# Which of the crystals that contain zinc meets a target minimum direct gap?

From a pool of 10 crystals that contain zinc, one candidate at a time is calculated with LDA in Quantum ESPRESSO, with the goal of finding a minimum direct gap of 2.44 eV to within 0.08 eV.

The candidates are listed below together with their formation energy, as obtained in earlier calculations.

\begin{tabular}{lr}
\hline
candidate & formation energy (eV/atom) \\
\hline
Zn2HgS3 (P3m1) & -0.6442 \\
ZnGeP2 (I-42d) & -0.2143 \\
Mg2ZnO3 (P2\_1/m) & -2.5835 \\
MgZn2S3 (Cc) & -1.0925 \\
V2ZnCdO7 (C2) & -2.2366 \\
MgZn5O6 (P3m1) & -1.8964 \\
ZnCd2SeS2 (Cm) & -0.6755 \\
Zn4CdSe5 (I-4m2) & -0.6250 \\
Zn5CdSe3S3 (Cm) & -0.7163 \\
ZnGa2O4 (spinel) & -2.1136 \\
\hline
\end{tabular}

Previous results for crystals that contain zinc reveal an inverse correlation: those with a higher formation energy mostly exhibit a smaller minimum direct gap. This informs the order of evaluation.

1. The initial calculation, for ZnGeP2, returns a minimum direct gap of 1.18 eV.
2. With the value too low, a lower formation energy is sought, and MgZn2S3 (−1.0925 eV/atom) is selected. It returns 2.46 eV.

The target is reproduced within the tolerance, and this crystal is accordingly selected.